At which shear strain between [11-20] and [1-100] does the minimum direct gap of In2S3 (R-3c) come to 1.77 eV, to within 0.01 eV? Calculations with GLLB-SC in GPAW are used to answer this. All structures used here were previously relaxed with HSE06. Calculations are available only at the following settings: 0, +1.8, +3.6 and +5.4 %.

The initial setting is 0 %, and the corresponding result is 1.80 eV. At the extreme setting used first, the value was too high. This leaves only the settings on one side to be tried. The run at +1.8 % gives 1.77 eV. This lies within the tolerance around the target of 1.77 eV, and the search ends after two runs.